Which of the 10 crystals that contain germanium reaches an elastic constant C44 of 112.09 GPa, within 3.00 GPa? We answer this by calculating candidates one at a time with MACE-MPA-0 in MACE.

Below are the values of formation energy for all candidates, as obtained in earlier calculations.

```
candidate          formation energy (eV/atom)
Ge2PbC (R3m)                             0.67
CoNi3PtGe (P3m1)                        -0.09
CdGeN2 (P3m1)                            0.24
Mg4SiGeO8 (F-43m)                       -2.69
Ge3Sn5C4 (P3m1)                          0.54
Ge7Sn (P3m1)                             0.03
Ge2SnPb (R3m)                            0.14
Ru4SiGe (P-6m2)                         -0.09
Ti3Pt3Si2Ge (P-6)                       -0.88
Ge3Sn2C (P3m1)                           0.38
```

For crystals that contain germanium, previous results suggest that the formation energy and the elastic constant C44 tend to move in opposite directions: a higher formation energy mostly means a lower elastic constant C44. The search makes use of this.

The first candidate is Ge7Sn, and its elastic constant C44 comes out as 30.29 GPa. Since the value is too low, we picked Mg4SiGeO8, which has a lower formation energy of -2.69 eV/atom. The result is 112.83 GPa. With this value inside the tolerance, the search is complete and this crystal is the answer.